This search covered 15 crystals that contain calcium and sought a Young's modulus of 200.0 GPa, within 7.0 GPa. Each candidate was calculated individually with SevenNet-l3i5 using SevenNet 0.13.0. Prior calculations supplied the formation energy for the candidates, which is tabulated as follows.

\begin{tabular}{lrr}
\hline
candidate & structure & formation energy (eV/atom) \\
\hline
CaZn3O4 & Amm2 & -1.7307 \\
Ca3Ga & Fm-3m & -0.1468 \\
BaCaRu2O6 & P4/mmm & -1.6830 \\
BaCaSn2O6 & P4/mmm & -2.1233 \\
Ca3PbO & Pm-3m & -1.5573 \\
Ca2MgZn3O6 & R3 & -2.0684 \\
Sr2CaMgC4O12 & Pm & -2.2013 \\
SrCaMg4Bi4 & P2/m & -0.5379 \\
CaHf2PbO6 & P4/mmm & -2.8981 \\
CaSc2ZrO6 & R3 & -3.3746 \\
CaSc2HfO6 & R3 & -3.4396 \\
Ca2AgO3 & C2/m & -1.9843 \\
CaZrAu2Sn2 & R3m & -0.6536 \\
Ca3La3Pb2 & R-3m & -0.3888 \\
CaLiAlCu & F-43m & -0.0821 \\
\hline
\end{tabular}

Earlier results for crystals that contain calcium showed that those with a higher formation energy mostly had a lower Young's modulus. This trend guided the choice of candidates.

We began with Ca3La3Pb2, which gave 35.3 GPa.

To raise the result, we selected CaHf2PbO6, whose formation energy of -2.8981 eV/atom was lower, and obtained 214.0 GPa.

The value lay above the target, and the search moved to a higher formation energy. The candidate BaCaSn2O6, with a formation energy of -2.1233 eV/atom, gave 204.5 GPa.

This value fell within the tolerance, so the crystal was accepted and the search was concluded.